### Matching a desired band gap within crystals of space group C2/m

Among 14 crystals of space group C2/m, we look for one with a band gap of 2.15 eV within 0.20 eV. The band gap is calculated for one candidate at a time with mBJ in VASP. The crystal structures had been relaxed beforehand with a different method, PBEsol.

The candidates and their known mean atomic masses are listed below.

```json
[
  {"candidate": "SnPb4Te5", "mean atomic mass (u)": 158.6},
  {"candidate": "La2YAu3O6", "mean atomic mass (u)": 87.8},
  {"candidate": "Mg2ZnO3", "mean atomic mass (u)": 27.0},
  {"candidate": "LiAg7O4", "mean atomic mass (u)": 68.8},
  {"candidate": "KTlO", "mean atomic mass (u)": 86.5},
  {"candidate": "MgZn2CdSn2O8", "mean atomic mass (u)": 45.2},
  {"candidate": "ScGaCu2O4", "mean atomic mass (u)": 38.2},
  {"candidate": "WSi2GeO8", "mean atomic mass (u)": 36.7},
  {"candidate": "Li3La2YO6", "mean atomic mass (u)": 40.3},
  {"candidate": "Al5InN6", "mean atomic mass (u)": 27.8},
  {"candidate": "Sn4TeSe2S", "mean atomic mass (u)": 99.1},
  {"candidate": "ScAl5N6", "mean atomic mass (u)": 22.0},
  {"candidate": "K4AgAuSb2", "mean atomic mass (u)": 88.1},
  {"candidate": "Y5ScTa2O14", "mean atomic mass (u)": 48.9}
]
```

Earlier results for crystals of space group C2/m show that those with a higher mean atomic mass mostly have a smaller band gap. This guides the choice among the candidates.

For Al5InN6, the first candidate, the band gap is 4.52 eV.

The value lies above the target. The next choice is KTlO, with a higher mean atomic mass of 86.5 u. It gives 2.14 eV.

This crystal is the one that was sought. Its value matches the target of 2.15 eV within the tolerance.